Determination of the strain along [001] under uniaxial stress required for a target volume per atom in PbTiO3 (P4mm)

Calculations at the PBEsol level with VASP 6.6.1 were used to find the strain along [001] under uniaxial stress for which the volume per atom of PbTiO3 (P4mm) equals 12.32 Å³ to within 0.01 Å³. No runs are possible at settings other than -3.6, -2.4, -1.2 and 0 %.

A value of 12.59 Å³ resulted from the initial run at 0 %. The value obtained so far was too high. Since stretching a crystal usually gives it more volume, the search moved to -1.2 %, which gave 12.50 Å³.

The target is reached at about -3.6 % according to a straight line through the last two results. At -3.6 %, the closest available setting, 12.33 Å³ was found. The target of 12.32 Å³ is thus met within the tolerance, and the search was concluded after three runs.

A complete list of the runs, given in the order of execution, is provided in the table below.

```
strain (%)  volume per atom (Å³)
0                          12.59
-1.2                       12.50
-3.6                       12.33
```